**Target effective hole mass within crystals of four elements: candidate search**

From 10 crystals of four elements, a crystal with an effective hole mass of 0.8 mₑ, within 0.1 mₑ, is to be found. Candidates are calculated singly with PBEsol in VASP. Earlier calculations give the following values of band gap for the candidates.

| candidate | structure | band gap (eV) |
|---|---|---|
| ZnCd3SeS3 | R3m | 1.0 |
| NaLiGa2Te4 | I-4 | 1.6 |
| Y2Sc3In2N7 | R3m | 0.8 |
| TaVBi2O8 | I-4m2 | 2.7 |
| Al5GaSb2P4 | Cm | 0.6 |
| AlGa4AsP4 | Cm | 1.4 |
| Al2Ga2InP5 | I-4m2 | 1.2 |
| CsLiTa2O6 | Pmm2 | 2.7 |
| Na3PSe2S2 | P2_1 | 1.4 |
| KLiTa2O6 | C2 | 4.2 |

In choosing among the candidates, use is made of the observation that, for crystals of four elements, a larger band gap mostly goes with a larger effective hole mass.

An effective hole mass of 0.4 mₑ is obtained for Y2Sc3In2N7, the first candidate. Too low. A larger band gap is chosen next, that of NaLiGa2Te4 (1.6 eV), which yields 0.4 mₑ. This is too low, so a crystal with a larger band gap is taken next: TaVBi2O8, with 2.7 eV. It gives 0.8 mₑ. With three runs made in total, this crystal is identified as the one sought.